**Hunting through crystals of space group R-3m that contain sulfur for a target effective hole mass**

My aim was a crystal with an effective hole mass of 0.986 mₑ, within 0.020 mₑ, chosen from 8 crystals of space group R-3m that contain sulfur. I calculated each candidate's effective hole mass in turn with PBE in the unnamed code. The table below lists the band gap for every candidate, taken from earlier calculations.

| candidate | band gap (eV) |
|---|---|
| Zn2Cr3AlS8 | 0.4 |
| Mg6ZnS7 | 1.9 |
| NaLuS2 | 2.3 |
| CsS2O6 | 0.8 |
| Zn2CrAl3S8 | 1.4 |
| CrAl3Cd2S8 | 1.4 |
| Mg2AlIn3S8 | 1.7 |
| TiSn3S8 | 0.6 |

Among crystals of space group R-3m that contain sulfur, earlier results suggest that a larger band gap mostly goes with a smaller effective hole mass. That gave me a way to choose. The search opens with NaLuS2, whose effective hole mass turns out to be 0.507 mₑ. Since the value is too low, I chose Mg6ZnS7, with a band gap of 1.9 eV, which is smaller. The result is 0.966 mₑ. So this is the crystal the search was meant to find.